For Al6NiRh3Ru2 (Pmmm), the mean nearest-neighbour distance depends on share of Ru replaced by Ir. The aim is a value of 2.5474 Å, within 0.0006 Å. The calculations are done with r2SCAN in the unnamed code. The settings at which a calculation may be performed are restricted to 0, 25, 50, 75 and 100 %.

The search begins at 75 %. There the value is 2.5412 Å.

The result falls short of the target. A second run is needed to find the direction. At 50 % the value is 2.5408 Å.

Wrong direction. The next setting is 100 %, on the opposite side. Its result is 2.5472 Å.

The target is met within the tolerance. That ends the search after three runs.